Among 17 crystals of two elements, one with a mean nearest-neighbour distance of 3.51 Å, within 0.02 Å, is sought. Calculations use PET-OMat-S in UPET, one candidate per run.

Candidates and their mean atomic mass, known beforehand:

```
candidate           mean atomic mass (u)
Mn3Ga (I4/mmm)                        59
Co7Sn4 (P-6m2)                        81
Mn2O3 (R-3c)                          32
Al7Ni (P-6m2)                         31
MnCo3 (Cu3Au type)                    58
MgAu (NiAs type)                     111
BeTe (NiAs type)                      68
Si7Ge (Pm)                            34
HfV3 (P4/mmm)                         83
TlBr (CsCl type)                     142
Zr2S (P6_3/mmc)                       72
CoB (CsCl type)                       35
SrH2 (fluorite)                       30
FeRu (R-3m)                           78
LiCl (wurtzite)                       21
ZrN (rock salt)                       53
PtRu2 (P-62m)                        132
```

The choice is guided by earlier results for crystals of two elements: where the mean atomic mass is higher, the mean nearest-neighbour distance is mostly larger as well.

1. Candidate one, HfV3, yields 2.66 Å.
2. TlBr follows, chosen for its higher mean atomic mass of 142 u. Result: 3.51 Å.

That meets the target within the tolerance. This crystal is the one sought, and the search ends here.